Using PBE in CP2K, we search for the biaxial strain in the (001) plane that brings the effective hole mass of ZrHf3O8 (P1) to 1.855 mₑ, accepting any result within 0.008 mₑ. Before these calculations, the structures had already been relaxed with r2SCAN. We can run the calculation at -1.5, -0.75, 0, +0.75 and +1.5 %, but not at settings between these values.

A first run at +1.5 % yields 1.766 mₑ. The first run already used the setting at the end of the range, and its value came out too low. Only settings on one side remain, so the next run used +0.75 %, which gave 1.787 mₑ. Taking a straight line through the last two runs, we expect the target near −1.68 %. The run at −1.5 %, the nearest setting available, gives 1.927 mₑ. Drawing a straight line through the last two results puts the target at roughly −0.34 %. The next run was therefore at 0 %, the nearest available setting, and gives 1.814 mₑ. A linear estimate from the two most recent runs gives about −0.54 %. The nearest available setting is −0.75 %, which yields 1.855 mₑ. This result is inside the tolerance, so the search is complete.